I want to know at which pressure the volume per atom of LaYMgO4 (I4mm) comes to 12.210 Å³, within 0.020 Å³. To find out, I run MS2 calculations in VASP 6.6.1. For this question, I am limited to 0, 2, 4 and 6 GPa.

The first run, at 0 GPa, gives 12.667 Å³. My result is too high at this point. Since pressure lowers the volume per atom, the next setting should be 2 GPa. It gives 12.506 Å³. If I draw a straight line through the last two results, it meets the target near 5.7 GPa. I run the closest available setting, 6 GPa, and obtain 12.214 Å³. The result is close enough to the target, so I end the search after three runs.